For TaNb3P4 (Cm), the share of Nb replaced by V giving a volume per atom of 15.54 Å³ (within 0.09 Å³) is determined by a series of SevenNet-l3i5 runs in SevenNet 0.13.0. No settings other than 0, 33.3, 66.7 and 100 % were considered in the runs.

Starting at 100 %, a value of 14.27 Å³ is obtained.

A value that is too low was obtained in the first run, which used the extreme setting. Only one side is therefore left, and 33.3 % is run next, giving 15.51 Å³.

With this, the tolerance is satisfied. In total, two runs were made.